Which strain along [0001] under uniaxial stress brings the transverse strain of MgGeN2 (R-3m) to 0.15 %, within 0.01 %? Calculations with PBE, done in Quantum ESPRESSO, settle this. Only the settings -1.6, -0.8, +0.8 and +1.6 % can be computed.

The first run, at −0.8 %, gives 0.07 %. Result so far: too low. From physics, a crystal that is stretched in one direction usually shrinks across it. The search therefore continues with −1.6 %, which gives 0.15 %. The result is close enough to the target. No further run is needed.